For Sr3VMnO8 (R3m), the biaxial strain in the (0001) plane giving a volume per atom of 14.25 Å³ (within 0.03 Å³) is determined by PBEsol calculations in VASP. Results can be obtained for 0, +1, +2 and +3 %, but not for intermediate or other settings.

We start at 0 % and obtain 13.68 Å³. As the value is too low and stretching a crystal usually gives it more volume, the next run uses +2 %. The result is 14.06 Å³.

A linear estimate from the last two runs gives about +3.0 %. The closest setting available is +3 %, which yields 14.24 Å³. This lies within the tolerance, and the search is complete.